## A search over crystals that contain copper for a given effective hole mass

Which of these 8 crystals that contain copper has an effective hole mass of 0.598 mₑ, within 0.010 mₑ? To find out, I calculate the effective hole mass for one candidate at a time with r2SCAN in the unnamed plane-wave code. From earlier calculations, the band gap of each candidate is already known. Here they are:

```
candidate      structure  band gap (eV)
TaCu3SeS3            R3m          1.990
CuBr         zinc blende          0.904
GaCuTe2            I-42d          0.724
YCuSeO            P4/nmm          1.767
CuCSN                R3m          2.381
ZnCuAgSiS4           I-4          1.538
Li4Cu3AgS4         I-42m          0.642
BeCu2SiSeS3           Cm          1.588
```

The choice was guided by earlier results for crystals that contain copper, where those with a larger band gap mostly had a larger effective hole mass.

I started with Li4Cu3AgS4, which gave 0.403 mₑ. The value is too low, so the next choice was ZnCuAgSiS4, whose band gap is larger at 1.538 eV. It came out at 0.592 mₑ. Since that is close enough to 0.598 mₑ, this crystal is the one the search was meant to find, and the search ends after two runs.